The search looked for a maximum zone-centre phonon frequency without LO shift of 273 cm⁻¹, within 20 cm⁻¹, among 15 crystals that contain oxygen. Each candidate was calculated in turn in Quantum ESPRESSO 7.5 at the vdW-DF3-opt2 level. The volume per atom of each candidate, known from earlier calculations, was as follows.

```
candidate          volume per atom (Å³)
Y3MgO (Pm-3m)                    22.107
Sc3AlO (Pm-3m)                   16.508
SiPb2O4 (I4/mmm)                 12.819
Cd2SiO4 (I4/mmm)                 10.560
Ca2Ti2O5 (P4/mmm)                12.065
SrRu2O6 (P-31m)                  13.547
Sr2SiO4 (I4/mmm)                 12.002
SiO2 (CdI2 type)                  9.535
Ca2AuBrO2 (R-3m)                 19.613
Sc3InO (Pm-3m)                   17.117
La3MgO (Pm-3m)                   26.346
La4O (Pm-3m)                     27.545
Y4O (Pm-3m)                      23.555
CO (P2_13)                       20.136
Ti2Pb2O5 (P4/mmm)                13.841
```

Earlier results for crystals that contain oxygen showed that those with a larger volume per atom mostly had a lower maximum zone-centre phonon frequency without LO shift, and this guided the choice of candidates.

The calculation for Y3MgO, the starting candidate, gave 369 cm⁻¹. A candidate with a larger volume per atom was needed because the result was too high. Y4O, with 23.555 Å³, gave 273 cm⁻¹. The search ended here, since this was the crystal that had been sought.